The target is a formation energy of −0.49 eV/atom, with a tolerance of 0.10 eV/atom. The candidates are 15 crystals that contain zirconium. The formation energy comes from MS0 calculations in VASP, one crystal at a time. The volumes per atom of the candidates come from earlier calculations. They are as follows.

| candidate | structure | volume per atom (Å³) |
|---|---|---|
| ZrS | NiAs type | 17.7 |
| ZrNiSi4 | R-3m | 15.6 |
| ZrS | P4/nmm | 18.1 |
| Zr2GaC | P6_3/mmc | 16.9 |
| ZrHfN2O | I4mm | 17.4 |
| ZrTiGe | P4/nmm | 18.3 |
| ZrPbPI | R3m | 30.3 |
| ZrInAu | half-Heusler | 22.2 |
| CaZrPI | R3m | 25.9 |
| Zr3HfO8 | I-42m | 11.3 |
| ZrIrAs | half-Heusler | 18.8 |
| LaZrN2 | R-3m | 14.5 |
| BaZrPI | R3m | 29.6 |
| Zr2N2O | I4/mmm | 17.7 |
| ZrTiO4 | I-4m2 | 13.0 |

Earlier data on crystals that contain zirconium link the volume per atom to the formation energy. A larger volume per atom there mostly means a higher formation energy. This directs the search.

The first run is for BaZrPI. Its formation energy is −1.14 eV/atom. The result is below the target. The next candidate should have a larger volume per atom. ZrPbPI, at 30.3 Å³, gives −0.50 eV/atom. This crystal is the match. The search took two runs.